The question is which biaxial strain in the (100) plane brings the volume per atom of NbW2MoSi8 (Cmmm) to 13.954 Å³, within 0.070 Å³. Runs with PBEsol in VASP are used to find it. Runs could be carried out at -3, -1.5, 0, +1.5 and +3 % and at no other setting.

Starting at 0 %, the calculation returns 13.600 Å³.

The value obtained so far was too low. It is known that stretching a crystal usually gives it more volume. The next run therefore used +1.5 %, on the side this points to. It gave 13.943 Å³.

The target was 13.954 Å³, and this result lies within the tolerance. The search therefore ends.